To find the strain along [001] under uniaxial stress at which Zr3Hf3N4 (C2/m) has a density of 10.27 g/cm³, within 0.02 g/cm³, a series of PET-OMAD-S calculations was run in UPET. Runs can be performed at -3, -1.5, 0, +1.5 and +3 %, and at no settings in between.

We start at 0 %, where the calculation yields 10.35 g/cm³.
At this point the result is too high. It is known that stretching a crystal usually lowers its density. This points the search toward +3 %, where the value is 10.19 g/cm³.
A straight line through the last two runs reaches the target at about +1.5 %. The nearest available setting is +1.5 %, which gives 10.27 g/cm³.
The value is close enough to the target, and the search ends after three runs.